The task is to find the share of S replaced by Se at which CdHg5S6 (Pm) has a density of 7.074 g/cm³. A deviation of 0.020 g/cm³ is allowed. Each run is a calculation with SevenNet-0+D3(BJ), done in SevenNet. Only the following settings can be computed: 0, 16.7, 50, 83.3 and 100 %.

Start with 50 %. The calculation returns 7.253 g/cm³. This is too high. One run does not show which way to go. So a second run is made at 83.3 %. It gives 7.432 g/cm³.

A linear estimate from the last two runs gives about 17 %. The nearest available setting is 16.7 %. There we get 7.078 g/cm³. This value is close enough to the target of 7.074 g/cm³. The search stops here.